The aim here is to find the strain along [110] under uniaxial stress for which ZrTiO4 (I-4m2) has a transverse strain of 0.5 %, within 0.1 %, using rigid-ion Morse calculations in LAMMPS 22 Jul 2025. Runs are limited to -2.4, -1.2, +1.2 and +2.4 %, and no intermediate settings are available.

A first calculation is made at +2.4 % and gives -0.9 %.

So far the value is too low. It is known that a crystal that is stretched in one direction usually shrinks across it. The search therefore moves to -1.2 %, which gives 0.5 %. The result is within the tolerance of the target value, so no further runs are needed.